Among 11 crystals of space group C2, the aim is to find one with a minimum direct gap of 0.49 eV, within 0.10 eV. The minimum direct gap is calculated with r2SCAN+D3(BJ) in the unnamed plane-wave code, one candidate at a time. The mean atomic mass of each candidate needs no new calculation. It is given in the table below.

| candidate | mean atomic mass (u) |
|---|---|
| AlGa2In3Sb6 | 103 |
| ScPSe2S2 | 50 |
| MgSi2SnO7 | 28 |
| BiTeS2 | 100 |
| AlPSe2S2 | 47 |
| InPSe2S2 | 61 |
| MgSi2GeO7 | 24 |
| Sc4Se2SO3 | 42 |
| BaNaAgSnSe4 | 88 |
| AsSe2 | 78 |
| NbBr2O | 67 |

For crystals of space group C2, the minimum direct gap has mostly decreased as the mean atomic mass increased in earlier results. The choice of the next candidate follows this pattern.

MgSi2SnO7 is calculated first. The result is 4.45 eV. The value exceeds the target, so the search moves to a higher mean atomic mass. The next candidate, BiTeS2, has 100 u. It yields 0.94 eV. The target lies below this value. The next crystal should have a higher mean atomic mass, and AlGa2In3Sb6, at 103 u, is chosen. Its result is 0.42 eV. This crystal is therefore the one sought, and the search ends.